Using PET-MAD-S 1.6+D3(BJ) in UPET, we searched for the pressure at which Al2O3 (R-3c) has a lattice parameter c of 12.9178 Å, within 0.0070 Å. Only 0, 2, 4 and 8 GPa are available as settings for the runs.

We started at 4 GPa. This gives 12.8786 Å.

It is known that pressure usually shortens the lattice parameters. The result so far was too low, so the next setting was 0 GPa. This gave 12.9523 Å.

A straight line through the last two runs points to about 1.9 GPa. The run at 2 GPa, the nearest setting, gives 12.9148 Å.

The search stops here, since the result matches 12.9178 Å within the tolerance.